Matching a required volume per atom within a set of crystals of the CsCl type that contain ruthenium

This record covers a search among 8 crystals of the CsCl type that contain ruthenium for a volume per atom of 16.77 Å³ within 0.10 Å³. The volume per atom of each candidate was calculated individually, using rSCAN in VASP.

The mean atomic mass was known for each candidate in advance:

| candidate | mean atomic mass (u) |
|---|---|
| ZrRu | 96.1 |
| TiRu | 74.5 |
| NbRu | 97.0 |
| AlRu | 64.0 |
| VRu | 76.0 |
| TaRu | 141.0 |
| RuSi | 64.6 |
| HfRu | 139.8 |

For crystals of the CsCl type that contain ruthenium, earlier results indicated that the volume per atom was mostly larger where the mean atomic mass was higher. The search made use of this.

Run one was done for TiRu and gave 14.41 Å³. To bring the value up, a higher mean atomic mass was needed. NbRu, at 97.0 u, was calculated and returned 15.73 Å³. The value was below the target. HfRu followed, with a higher mean atomic mass of 139.8 u, and yielded 16.73 Å³. This crystal satisfied the criterion, and the search was closed.